# Finding the thickness of a film with (110) faces at which InSb (zinc blende) reaches a target ionisation energy

At which thickness of a film with (110) faces does the ionisation energy of InSb (zinc blende) come to 4.538 eV, within 0.008 eV? Calculations with PBEsol, run in VASP, are used to settle this. The available settings are 4.6, 9.2, 13.8 and 18.4 Å, and runs at any other setting are not possible.

The first run, at 18.4 Å, gives 4.514 eV.

With the starting setting at the edge of what is available and its result below the target, the search can only proceed in one direction. It moves to 13.8 Å, where the calculation returns 4.534 eV. The result is within the tolerance, so the workflow accepts it and stops the search.